Tuning the band gap of In6TeSe4S (single layer) by strain along the line at right angles to a shortest lattice vector under uniaxial stress

Using VASP 6.6.1 with PBE+rVV10L, runs at several values of the strain along the line at right angles to a shortest lattice vector under uniaxial stress are made until the band gap of In6TeSe4S (single layer) is within 0.01 eV of 1.42 eV. All calculations start from structures that had already been relaxed with r2SCAN. Runs are available only at the following settings: 0, +0.8, +1.6 and +3.2 %.

Starting at 0 %, the calculation gives 1.46 eV. Since the first value, taken at one end of the available settings, was too high, the remaining candidates all lie on a single side. Next comes +0.8 %, and it gives 1.42 eV. That is within the tolerance of the target, so the search ends after two runs in total.